# AlCo (CsCl type): finding the pressure that gives the wanted lattice parameter a

We look for the pressure at which the lattice parameter a of AlCo (CsCl type) reaches 2.793 Å, within 0.003 Å, and answer this with PET-OMAD-S calculations in UPET. We restrict the search to 0, 3, 6, 9 and 12 GPa, since the setup allows runs at these settings only.

At 9 GPa, the first calculation yields 2.780 Å. The result so far is too low. Since pressure usually shortens the lattice parameters, the search moves to 3 GPa, which gives 2.807 Å.

A straight line through the last two runs reaches the target at about 6.1 GPa. The nearest available setting is 6 GPa, and it gives 2.793 Å. The result matches 2.793 Å within the tolerance, and the search stops after three runs.